**Mean nearest-neighbour distance of HfTi2NbO8 (Pmmm) as a function of biaxial strain in the (100) plane**

The aim is the biaxial strain in the (100) plane giving HfTi2NbO8 (Pmmm) a mean nearest-neighbour distance of 2.0037 Å, within 0.0010 Å, found by MACE-MPA-0 calculations in MACE 0.3.16. Results are available solely for -2, -1, 0, +1 and +2 %.

At 0 % the result is 2.0182 Å. It is known that stretching a crystal usually moves its atoms apart. As the value obtained so far is too high, -1 % is chosen next and yields 2.0130 Å. A straight line through the last two runs reaches the target at about -2.8 %, and the nearest available setting, -2 %, gives 2.0039 Å. With 2.0039 Å at -2 %, the target of 2.0037 Å is met in three runs.